Selection of a crystal from crystals of two elements by its Grüneisen parameter

Among 15 crystals of two elements, one with a Grüneisen parameter of 1.984 is sought. The tolerance is 0.060. Calculations use PET-OMAD-S in UPET and cover one candidate per run.

Known values of the bulk modulus from earlier calculations are listed for all candidates.

| candidate | structure | bulk modulus (GPa) |
|---|---|---|
| Ni2B | I4/mcm | 265.05 |
| ZnRh | CsCl type | 189.51 |
| Ca2Sb | I4/mmm | 35.79 |
| TaC | WC type | 270.98 |
| ScN | rock salt | 191.65 |
| CaCl2 | Pbcn | 30.16 |
| PbBr2 | Pnma | 19.91 |
| TaNb3 | Fm-3m | 153.50 |
| NbMo3 | Fm-3m | 233.53 |
| HfSe | WC type | 137.26 |
| Ga2Pd | antifluorite | 105.47 |
| Rb2Te | antifluorite | 12.40 |
| TaPt | P4/mmm | 236.00 |
| TeSe5 | C2 | 29.07 |
| MgTe | wurtzite | 36.25 |

For crystals of two elements, earlier results link the bulk modulus to the Grüneisen parameter. A higher bulk modulus mostly means a larger Grüneisen parameter. Candidates are chosen accordingly. First, Ca2Sb is tried. Its Grüneisen parameter is 1.333. Too low. The next pick is HfSe, whose bulk modulus is higher, at 137.26 GPa. It gives 1.597. The value lies below the target. So the next candidate should have a higher bulk modulus. ScN is chosen, at 191.65 GPa. Its result is 1.643. The last result is too low. A crystal with a higher bulk modulus is next. This is Ni2B, with a bulk modulus of 265.05 GPa. It gives 1.989. This crystal is the one sought. The search ends after four runs.